Calculations with PBE in GPAW 26.7.0 are used to find the biaxial strain in the (0001) plane at which Zn8SeS7 (P3m1) attains a strain normal to the plane of 0.5 %, to within 0.1 %. Calculations are available only at the settings -1.5, -0.75, +0.75 and +1.5 %.

At +1.5 %, the initial run gives -0.9 %.

The value obtained so far is too low. Since a crystal that is stretched in a plane usually gets thinner across it, the next run uses -0.75 %, which gives 0.5 %.

The target of 0.5 % is thereby met within the tolerance, and the search ends after two runs.